Worked exercise: using PBEsol in the unnamed plane-wave code, determine the share of Nb replaced by Ti for which the maximum zone-centre vibration frequency of ZrNbN2 (P4/mmm) equals 573.11 cm⁻¹ to within 2.00 cm⁻¹. The calculations can be carried out only at the following settings: 0, 33.3, 66.7 and 100 %.

The opening run is made at 33.3 %, and it returns 591.73 cm⁻¹. Too high so far. To learn which way the value moves, we add a run at 66.7 %, which yields 610.85 cm⁻¹. The straight line through the last pair of points crosses the target at about 1 %, so the next run is at 0 %, the nearest setting. It yields 573.27 cm⁻¹. The target is reached at 0 %, where the value is 573.27 cm⁻¹, after three runs.

The table that follows lists each run in turn, in the order in which it was made.

| share replaced (%) | max. vibration at Γ (cm⁻¹) |
|---|---|
| 33.3 | 591.73 |
| 66.7 | 610.85 |
| 0 | 573.27 |